A value of the biaxial strain in the (001) plane is sought for which Cu2HgSnSe4 (I-42m) has a volume per atom of 24.27 Å³, within 0.03 Å³. The volume per atom is calculated with PBEsol using GPAW 26.7.0. Only the settings -2, -1, 0, +1 and +2 % can be used for runs.

A first calculation is made at -1 %, with the result 24.11 Å³. A value that is too low has been obtained up to this point. Given that stretching a crystal usually gives it more volume, the next run is made at +1 %. The result is 24.41 Å³.

From a straight line through the two latest points, the target is expected at about +0.1 %. A run at 0 %, the nearest possible setting, gives 24.26 Å³. The result agrees with the target, 24.27 Å³, to within the tolerance. The search is therefore stopped.